**Finding the biaxial strain in the (0001) plane that gives ZrS2 (CdI2 type) a target band gap**

The aim is to find the biaxial strain in the (0001) plane at which ZrS2 (CdI2 type) has a band gap of 1.273 eV, to within 0.003 eV. Calculations use HSE03 in VASP. The geometries used here come from a prior PBE+D3(BJ) relaxation. The choice of setting is limited to 0, +0.5, +1 and +1.5 %.

A first calculation at +1 % yields 1.281 eV.
This lies above the target. A second setting, +0.5 %, is tried to find the direction. The result is 1.267 eV.
The target of 1.273 eV lies between the results for +0.5 % and +1 %, which are neighbouring settings. Neither result is within the tolerance. The closest is +0.5 %, with 1.267 eV. A straight line between the two results reaches the target at about +0.71 %.